## Which biaxial strain in the (0001) plane gives Si3Ge3N8 (P-6) the wanted in-plane stress

This search looks for the biaxial strain in the (0001) plane at which the in-plane stress of Si3Ge3N8 (P-6) comes to −3.430 GPa, within 0.700 GPa, using PBEsol in VASP. Only the settings -1.6, -0.8, +0.8 and +1.6 % are available for runs.

At +0.8 %, the first calculation yields 3.723 GPa. The current result is too high, and more stretching needs more tensile stress. The next run therefore uses −0.8 % and yields −3.762 GPa. This lies within the tolerance of the target, so the search ends here.